### Adjusting pressure to reach a target change in volume per atom in MnCoSb2As2 (Pm)

For MnCoSb2As2 (Pm), the pressure is varied until the change in volume per atom comes to -9.5 % within 0.4 %, with each run calculated by PBE in VASP. We can run the calculations at 4, 8, 12 and 16 GPa, and at no other settings.

Starting at 16 GPa, the calculation gives -13.8 %.

Too low at the extreme setting means the remaining settings are all on one side. The next run uses 12 GPa and returns -11.7 %.

A straight line through the last two runs reaches the target at about 7.8 GPa. The nearest available setting is 8 GPa, which gives -9.3 %.

At 8 GPa, the result of -9.3 % lies within the tolerance, so the search ends after three runs.

Listed here, in the order they were made, are all the runs covered in this report.

| pressure (GPa) | change in volume (%) |
|---|---|
| 16 | -13.8 |
| 12 | -11.7 |
| 8 | -9.3 |